The minimum direct gap of WMoS4 (single layer) is to be brought to 1.77 eV, within 0.01 eV. The required strain along the line at right angles to a shortest lattice vector under uniaxial stress is found by runs with PBE, done in GPAW 26.7.0. A separate method, PBEsol, was used earlier to relax the structures. The runs are limited to 0, +1, +2 and +3 %.

The search is started at +2 %. The result is 1.73 eV. Too low a value is obtained. One run does not show the direction. A second run is therefore made at +3 %, with 1.68 eV. A straight line through the last two runs reaches the target at about +1.2 %. The nearest available setting is +1 %. It gives 1.77 eV. This lies within the tolerance of the target. The search is finished after three runs.